**The volume per atom of W2Te3Se (P3m1) as a function of biaxial strain in the (0001) plane: search for the target value**

At which biaxial strain in the (0001) plane does the volume per atom of W2Te3Se (P3m1) come to 22.50 Å³, within 0.04 Å³? This is answered by PBE+D3(BJ) calculations carried out in VASP. Calculations can be carried out only at -2.4, -1.6, -0.8 and 0 %.

The calculation at 0 % yields 23.09 Å³.

It is known that stretching a crystal usually gives it more volume. With the current value too high, -0.8 % was therefore chosen next, and 22.80 Å³ was obtained.

A straight line through the last two runs reaches the target at about -1.63 %. The nearest available setting is -1.6 %, which gives 22.51 Å³.

The result at -1.6 %, 22.51 Å³, meets the target of 22.50 Å³. Three runs were needed in total.